For InAs (zinc blende) we ask which share of In replaced by B gives a heat capacity at 300 K of 23.84 J/(K·mol of atoms) within 0.30 J/(K·mol of atoms). The answer comes from a series of PET-OMAD-S calculations carried out in UPET 0.3.1. We can only run the calculation at the following settings: 0, 25, 50, 75 and 100 %.

We begin with 25 %, which gives 22.90 J/(K·mol of atoms). Since the result is too low and one run gives no direction, we add a run at 0 %. It gives 23.89 J/(K·mol of atoms).

That is within the tolerance, and the search ends here. An interpolation between the runs puts exactly 23.84 J/(K·mol of atoms) at roughly 1.3 %.